For Al2Cu (I4/mcm), I searched for the share of Al replaced by Sn that brings the density to 5.8 g/cm³ ± 0.2 g/cm³. All runs used r2SCAN in the unnamed plane-wave code. In this setup, runs are possible only at 0, 25, 50, 75 and 100 %.

Starting point: 50 %, result 6.7 g/cm³.
With the value too high and only one run done, I chose 0 % as a probe. It gave 4.5 g/cm³.
From a straight line through the last two runs I expected the target near 30 %. The run at 25 %, the nearest setting, gave 5.7 g/cm³.
The result lies within the tolerance of the target, so no further runs are needed.

All of the runs above are summarized in the following table, in chronological order.

```
share replaced (%)  density (g/cm³)
50                              6.7
0                               4.5
25                              5.7
```